**Solution: picking one of the crystals that contain nitrogen with a set effective hole mass**

Question: which of the 9 crystals that contain nitrogen reaches an effective hole mass of 0.336 mₑ, within 0.060 mₑ? It is answered by calculating one candidate at a time with PBE in Quantum ESPRESSO 7.5. The crystal structures were relaxed beforehand with another method, PBEsol.

Earlier calculations give the following values of band gap for the candidates.

\begin{tabular}{lr}
\hline
candidate & band gap (eV) \\
\hline
Sc3AlInN5 (I4mm) & 0.38 \\
Ca2ZnN2 (I4/mmm) & 0.72 \\
Sc2AlN3 (C2/m) & 0.40 \\
Sc2BN3 (P3m1) & 2.14 \\
Y2GaBN4 (P3m1) & 0.80 \\
ZnSiN2 (R3m) & 0.74 \\
Sc4AlGaN6 (Cm) & 0.94 \\
YAlN2 (Pm) & 1.04 \\
Sc2AlGaInN5 (C2/m) & 1.00 \\
\hline
\end{tabular}

Earlier results for crystals that contain nitrogen show that those with a larger band gap mostly have a larger effective hole mass. This guides the choice of the next candidate. Candidate one, Y2GaBN4, has an effective hole mass of 1.816 mₑ. The result lies above the target, so Sc2AlN3, whose band gap is smaller at 0.40 eV, is tried. It gives 0.431 mₑ. That is too high, so a crystal with a smaller band gap comes next: Sc3AlInN5, with a band gap of 0.38 eV. It gives 0.353 mₑ. That matches the target of 0.336 mₑ, and the search stops after three runs.